Here the task is to tune the biaxial strain in the (001) plane until the mean nearest-neighbour distance of W3MoTe8 (Pm) is 2.7511 Å, within 0.0004 Å. The runs are done with PBE+D3(BJ) in VASP 6.6.1. The settings you can choose from are 0, +1, +2 and +3 %, and nothing in between can be run.

Starting at 0 %, we obtain 2.7431 Å. At this point the result is too low, and stretching a crystal usually moves its atoms apart. The search therefore continues with +1 %, which yields 2.7461 Å.

Fitting a straight line through the last two runs gives about +2.7 % for the target. The next run is therefore at +3 %, the nearest available setting, and gives 2.7512 Å. We are within the tolerance now, so the search stops here after three runs.